## Which of the crystals of three elements has the volume per atom we want

Here we have 10 crystals of three elements, and we want the one whose volume per atom is 37.04 Å³, give or take 0.20 Å³. The volume per atom of each candidate gets calculated with MACE-MPA-0 in MACE, one after the other. What we have to start with is the mean atomic mass of each one:

| candidate | structure | mean atomic mass (u) |
|---|---|---|
| CoNiGe4 | P4/nmm | 68 |
| V3In3N8 | Pm | 44 |
| Mg3BN3 | P4/mmm | 18 |
| Nb2MoN3 | P-6m2 | 54 |
| LuGa5Co | P4/mmm | 83 |
| Ti2Bi2O7 | Fd-3m | 57 |
| PdPtGe2 | P4mm | 112 |
| CoIrGe2 | P2_1 | 99 |
| Ti4CoIr7 | C2/m | 133 |
| Ba3Ca3Hg4 | Amm2 | 133 |

Here is what guides the choice: among crystals of three elements, a higher mean atomic mass mostly goes with a larger volume per atom, going by earlier results. Starting with V3In3N8, we get a volume per atom of 14.93 Å³. Below the target. Next is Ba3Ca3Hg4, whose mean atomic mass is higher at 133 u, giving 36.97 Å³. So this is the crystal we were looking for.